Target: a mean nearest-neighbour distance of 2.0610 Å, within 0.0200 Å, among 14 crystals that contain oxygen. Candidates are calculated one at a time with MACE-MPA-0+D3(BJ) in MACE 0.3.16.

Candidates, with mean atomic mass as already known:

```
candidate,mean atomic mass (u)
Na3TaNb2O9 (Amm2),39
ZrTiPb2O6 (P4mm),65
Zn3Sn5O8 (P4mm),57
Cs3GaO3 (C2/m),74
KLaSn2O6 (Fm-3m),51
Ba3SiO5 (I4/mcm),58
KHf2TiO6 (Amm2),54
BaHfTiSnO6 (F-43m),58
LaLuNb2O8 (C2),52
Sr6GeSnO2 (P4/mmm),75
ZrCdO3 (R3c),50
Sb2O3 (Fd-3m),58
Cu8SeO3 (F-43m),53
ZrSiO4 (P2_1/c),31
```

The choice relies on earlier results for crystals that contain oxygen: where the mean atomic mass is higher, the mean nearest-neighbour distance is mostly larger. The search begins with Cs3GaO3, which gives 2.3358 Å. Too high. Next is Ba3SiO5, with the lower mean atomic mass of 58 u, giving 2.1333 Å. From a straight line through the last two points, the target corresponds to a mean atomic mass of about 52 u. LaLuNb2O8, at 52 u, comes nearest among those left and yields 1.9808 Å. Linear estimate: target at mean atomic mass ≈ 55 u. The closest remaining candidate, KHf2TiO6 at 54 u, gives 2.0730 Å. This crystal matches the target of 2.0610 Å. The search ends after four runs.